We run UPET with PET-OMat-S at several values of the strain along [0001] under uniaxial stress until the transverse strain of SiC (R3m) lies within 0.02 % of 0.15 %. We restrict the calculations to the settings -2, -1, +1 and +2 %, since the setup admits no others.

The first run, at −2 %, gives 0.19 %.

So far the value is too high. We know that a crystal that is stretched in one direction usually shrinks across it. The next run therefore uses +1 % and returns −0.08 %.

With the target bracketed by −2 % and +1 %, we test −1 % in between and find 0.09 %.

The search ends without a match. Settings −2 % and −1 % sit next to each other and their results enclose 0.15 %, yet both miss the tolerance. The nearer one is −2 % at 0.19 %. Interpolating linearly between them gives roughly −1.6 %.